I sought, among 12 crystals of space group I-4, a crystal with a bulk modulus of 146.2 GPa within 4.0 GPa. The bulk modulus was computed with PET-OMat-S in UPET, one candidate at a time. For each candidate I already have the mean nearest-neighbour distance from previous calculations, which the following table lists.

| candidate | mean nearest-neighbour distance (Å) |
|---|---|
| Hf5GeN8 | 1.980 |
| Be2SiGeAs4 | 2.304 |
| Cd2GePbAs4 | 2.573 |
| MgCu2GeTe4 | 2.626 |
| AlInCu2Te4 | 2.639 |
| Zr5SiN8 | 1.939 |
| YScV2O8 | 1.847 |
| AlGaCu2Te4 | 2.614 |
| AlGa4P5 | 2.382 |
| LiFeAsO4 | 1.815 |
| ZnBeGe2N4 | 1.855 |
| Al5BiP4 | 2.422 |

Among crystals of space group I-4, a larger mean nearest-neighbour distance has mostly gone together with a lower bulk modulus in earlier results, and I let this guide my choice.

1. A first calculation, for MgCu2GeTe4, gives 45.0 GPa.
2. As the value is too low, I went on to YScV2O8, whose mean nearest-neighbour distance of 1.847 Å is smaller. The calculation gives 146.6 GPa.

With this, I have found the crystal sought. The search took two runs.